## Protocol: finding a chosen effective hole mass within a set of crystals of space group P3m1

Which of 12 crystals of space group P3m1 has an effective hole mass of 0.178 mₑ, within 0.030 mₑ? The effective hole mass is calculated for one candidate at a time with LDA in SIESTA 5.4.2.

For each candidate, the table lists the band gap obtained in earlier calculations.

```
candidate,band gap (eV)
Al6Sb3As2P,0.442
Li3Ag3I5Br,1.336
MgCdHgTe3,0.509
Li4I3Cl,4.234
Mg2PI,1.187
Zn6Se5S,1.561
GaBN2,3.626
MgZn2CdS4,1.795
Be2PI,1.364
Ca2PI,1.886
Sc3Al2InN6,1.905
AlGaSbP,0.319
```

In earlier results for crystals of space group P3m1, those with a larger band gap mostly also had a larger effective hole mass. This trend is used to decide which candidate to try next.

We start with Li3Ag3I5Br. Its effective hole mass comes out as 0.677 mₑ. Because the last result exceeds the target, AlGaSbP is taken next for its smaller band gap of 0.319 eV. Its result is 0.160 mₑ. That is within the tolerance, so this is the crystal the search was meant to find.